The task was to find the strain along [111] under uniaxial stress at which the volume per atom of Al3Co (Cu3Au type) reached 12.79 Å³, within 0.01 Å³. This was determined with LDA calculations in SIESTA 5.4.2. No runs could be made outside the settings -2.4, -1.2, 0, +1.2 and +2.4 %.

Run one was done at 0 % and gave 12.90 Å³. The last result was too high. The next setting, -2.4 %, was chosen on the side indicated by the fact that stretching a crystal usually gives it more volume. It gave 12.77 Å³. The target lay between the results at -2.4 % and 0 %, so -1.2 % was run next. It gave 12.83 Å³. Although 12.79 Å³ fell between the results for -2.4 % and -1.2 %, neither was within the tolerance, and these two settings were adjacent. The closest run was -2.4 %, which gave 12.77 Å³. By linear interpolation, the target corresponded to about -2.0 %.